### Screening crystals of space group P4/mmm that contain bromine for a target band gap

Among 12 crystals of space group P4/mmm that contain bromine, one with a band gap of 1.46 eV, within 0.10 eV, is sought. Calculations with PBEsol in VASP are run one candidate at a time. The formation energy of every candidate is known from earlier calculations. We list them below.

```
candidate   formation energy (eV/atom)
Rb2PdBr4                         −1.30
K3I2Br                           −1.64
CsPbBr2Cl                        −1.44
BaSrLi2Br6                       −1.94
Cs2ZnPbBr6                       −1.35
LaGaBi2Br3                       −0.68
CsLiPb2Br6                       −1.17
Cs2CuBiBr6                       −1.16
Cs2AuBiBr6                       −1.12
Rb2GeSnBr6                       −1.23
KAgBr2                           −1.01
Cs2AgBiBr6                       −1.21
```

For crystals of space group P4/mmm that contain bromine, earlier results link the formation energy and the band gap. A higher formation energy mostly means a smaller band gap. The choice of candidates follows this rule.

The search begins with K3I2Br. Its band gap is 3.16 eV. This is too high, so the next candidate has a higher formation energy: CsLiPb2Br6, with −1.17 eV/atom. It gives 1.50 eV. This is the crystal we were looking for. No more candidates are needed.